Using PBEsol in VASP 6.6.1, we searched for the biaxial strain in the (111) plane giving a volume per atom of 12.387 Å³ for TaFePb2O6 (Fm-3m), to within 0.030 Å³. Runs were possible only at -2, 0, +1 and +2 %.

The first run, at 0 %, gave 12.692 Å³.

The result so far was too high. It is known that stretching a crystal usually gives it more volume, so -2 % was chosen next and gave 12.390 Å³.

This was within the tolerance, and the search ended after two runs.